Picking out one of the yttrium vacancies by its defect formation energy

So here's the problem: of 9 yttrium vacancies, which one has a defect formation energy of 7.271 eV, to within 0.500 eV? We'll compute the defect formation energy one candidate at a time, with PBEsol in the unnamed plane-wave code. From earlier calculations, we already know the outward shift of the neighbours of each candidate:

\begin{tabular}{lrrr}
\hline
candidate & crystal structure & defect & mean outward shift of neighbours (Å) \\
\hline
Y4Sn3 & I-43d & Y vacancy, cell of 27 atoms & -0.06 \\
Y6AlInN8 & C2/m & Y vacancy (site 3 of 3), cell of 31 atoms & 0.17 \\
Y2CS & R-3m & Y vacancy, cell of 27 atoms & 0.13 \\
Y3Sc2InP6 & P3m1 & Y vacancy (site 3 of 3), cell of 47 atoms & 0.04 \\
YMnCo & Imma & Y vacancy, cell of 35 atoms & -0.04 \\
Y4TeSe2 & R-3m & Y vacancy (6-fold site), cell of 27 atoms & -0.08 \\
Y2Zr2O7 & Fd-3m & Y vacancy, cell of 43 atoms & 0.23 \\
Y2BiO2 & I4/mmm & Y vacancy, −0.75\% biaxial strain in the (001) plane, cell of 24 atoms & 0.19 \\
YNbO4 & C2/c & Y vacancy, cell of 23 atoms & 0.15 \\
\hline
\end{tabular}

For yttrium vacancies, the outward shift of the neighbours and the defect formation energy have mostly risen together in earlier results: a larger outward shift of the neighbours, a higher defect formation energy. That tells us where to look next.

So we try the Y vacancy in YMnCo first, and the defect formation energy is 2.052 eV. Since that's too low, we look for a larger outward shift of the neighbours. For the Y vacancy in Y2CS the outward shift of the neighbours is 0.13 Å, and the result is 7.210 eV. That is within the tolerance, so this crystal is the one we were looking for, found after two runs.